**Pressure as a control on the effective electron mass of KLiH2S2 (P-4m2)**

Using r2SCAN in GPAW, we look for the pressure that brings the effective electron mass of KLiH2S2 (P-4m2) to 0.250 mₑ, within 0.010 mₑ. All structures here are relaxed beforehand with PBEsol. We restrict the search to 0, 4, 8, 12 and 16 GPa, since these are the only settings at which a run is possible.

Our first setting is 0 GPa. It gives 0.534 mₑ.

Our first choice is the setting at one end of the range, and the result is too high. Only one side is left to search. We continue with 4 GPa, which gives 0.445 mₑ.

We fit a straight line to the last two runs and read off about 12.8 GPa. The run at 12 GPa, nearest to that, gives 0.292 mₑ.

The last two runs, joined by a straight line, put the target at about 14.2 GPa. We take 16 GPa as the nearest setting and find 0.256 mₑ.

That value lies close enough to the target, 0.250 mₑ, and we stop after four runs.